Here is how I searched 12 films that contain fluorine for an ionisation energy of 6.15 eV, to within 0.20 eV. Each candidate was calculated separately with PBEsol in Quantum ESPRESSO. The atomic positions and cells were taken from a prior PBE relaxation.

Earlier calculations give the band gap for each candidate, as follows:

```
candidate,crystal structure,film,band gap (eV)
BaSrF4(11-20),R-3m,4.3 Å,5.817
Sr4N2ClF(11-20),–,"8 Å, Cl at the surface",0.772
Sr2NF(11-20),–,"8 Å, F at the surface",0.602
LiAgF2(110),I-42d,9.2 Å,1.777
RbAlF4(100),P4/mbm,10.4 Å,5.947
LaOF(110),half-Heusler,10.2 Å,3.721
Sr4HN2F(11-20),–,"8 Å, H at the surface",0.983
Sr4BrN2F(11-20),–,"8 Å, Br at the surface",0.795
KF(001),rock salt,10.8 Å,5.268
MgF2(001),rutile,10.8 Å,6.045
HfNF(100),Pmn2_1,5.0 Å,2.164
BaCdSbF(100),P4/nmm,9.3 Å,0.810
```

Earlier results for films that contain fluorine show that those with a larger band gap mostly have a higher ionisation energy, so I used that to guide my choice. The first crystal I calculated was Sr4N2ClF(11-20), which gave 2.55 eV. As the last result was too low, the search moved to a larger band gap and took KF(001) (5.268 eV), giving 6.02 eV. KF(001) comes out at 6.02 eV, so the search ended there, after two runs in all.